We seek a crystal among 10 crystals of space group Fdd2 with a formation energy of -1.696 eV/atom, within 0.080 eV/atom. The formation energy is computed for one candidate at a time. The calculations use PBE+U in VASP.

The table below lists the known mean atomic mass of each candidate.

```
candidate   mean atomic mass (u)
Rb3Fe2O4                      48
CaV2P2O10                     24
CaVOF4                        26
Tl2NiSi2O6                    56
BaVOF4                        40
Gd2Pt2Ge                     155
Mn3CdTeO8                     41
TiV2TlF10                     39
SrCrOF4                       33
SrVOF4                        33
```

Earlier results for crystals of space group Fdd2 show a pattern. Those with a higher mean atomic mass mostly have a higher formation energy. This guides the choice. The first calculation is for Rb3Fe2O4. It yields -1.541 eV/atom. This is too high. So a crystal with a lower mean atomic mass comes next. That is Mn3CdTeO8, with a mean atomic mass of 41 u. It gives -1.642 eV/atom. This crystal is the one we were looking for. The search ends.